### Search over biaxial strain in the (110) plane for a prescribed strain normal to the plane of MoSi2 (I4/mmm)

Target: strain normal to the plane of MoSi2 (I4/mmm) equal to 0.24 %, tolerance 0.05 %. Variable: biaxial strain in the (110) plane. Method: PBE. Program: VASP 6.6.1. Runs are available only at the following settings: -1.5, -0.75, +0.75 and +1.5 %.

Run 1, at +1.5 %: -0.52 %. As a crystal that is stretched in a plane usually gets thinner across it, a value that is too low indicates on which side to continue. The next run uses +0.75 % and yields -0.26 %. The last two results, joined by a straight line, put the target near -0.69 %. The run is made at -0.75 %, the closest available setting, and gives 0.26 %. This value lies within the tolerance around the target of 0.24 %, so the search stops here.